Using MACE-MPA-0 in MACE, the transverse speed of sound is calculated for candidates from a set of 12 crystals of space group P4/mmm, one after another, until one reaches 2.2 km/s within 0.1 km/s.

For each candidate, the mean nearest-neighbour distance has already been calculated. These values are given in the table that follows.

```
candidate   mean nearest-neighbour distance (Å)
Cu2AgAuSn2                               2.7337
SrCaHf2O6                                2.2307
TiTaRu2                                  2.6805
Fe9NiPd2                                 2.5232
MgTiAl2O6                                1.9512
TaP4                                     2.2867
CoNi6Pd                                  2.4928
VIr                                      2.6730
FeSn2                                    2.7532
Al2TeS                                   2.7792
TiCo2PdSi8                               2.3452
Hf3NbO8                                  2.1843
```

Earlier results for crystals of space group P4/mmm show that those with a larger mean nearest-neighbour distance mostly have a lower transverse speed of sound. This guides the choice of candidates.

The search begins with Cu2AgAuSn2, and the calculation gives 1.3 km/s.

This is too low, so the next candidate should have a smaller mean nearest-neighbour distance: CoNi6Pd, with 2.4928 Å. It gives 3.2 km/s.

The last two results, joined by a straight line, indicate a mean nearest-neighbour distance of about 2.6196 Å. The next candidate is therefore VIr, whose mean nearest-neighbour distance of 2.6730 Å is closest, and the calculation gives 2.8 km/s.

Because the last result is too high, the search moves to a crystal with a larger mean nearest-neighbour distance, namely TiTaRu2 (2.6805 Å). The result is 2.2 km/s.

This is close enough to the target of 2.2 km/s, and the search among the crystals ends here.